The question for this entry: at which biaxial strain in the (0001) plane does the minimum direct gap of Al2GaP3 (P3m1) reach 2.316 eV, within 0.010 eV? We answer it with PBEsol+D3 calculations in GPAW 26.7.0. We did not relax the structures again here. They come from an earlier relaxation with LDA. Calculations can be done at -2.4, -1.6, -0.8 and 0 %, and at no other setting.

A first calculation at 0 % yields 2.206 eV. Because the first run already used an extreme setting and its value was too low, the search can only move in one direction. We tried -1.6 % next, which gives 2.409 eV. Fitting a straight line to the last two runs gives an estimate of about -0.87 %. We take -0.8 %, as close as we can get, and obtain 2.313 eV. That meets the target of 2.316 eV within the tolerance, so no further runs are needed.